Task: find which of 9 crystals of three elements has a mean nearest-neighbour distance of 2.5182 Å within 0.0300 Å, calculating the mean nearest-neighbour distance with SevenNet-0+D3(BJ) in SevenNet for one candidate at a time. Known mean atomic mass of each candidate:

```
candidate  structure  mean atomic mass (u)
SiGeO4         F-43m                  27.5
TiSi3O8         R-3m                  21.7
SiCO4         P6_3mc                  17.3
Al2SbAs        P-4m2                  62.7
Ti2SnO6         C222                  34.5
ScAlN2      I4_1/amd                  25.0
ScNbO4         P-4m2                  33.6
Ga2SeS         P-6m2                  62.6
GaCuS2         I-42d                  49.3
```

In earlier results for crystals of three elements, mean atomic masses and mean nearest-neighbour distances mostly rise together, a higher mean atomic mass going with a larger mean nearest-neighbour distance. This guides the choice. The first run, for SiCO4, gives 1.4135 Å. Too low. Next is Al2SbAs, whose mean atomic mass is higher (62.7 u). Result: 2.5156 Å. This crystal is therefore the answer, found after two runs.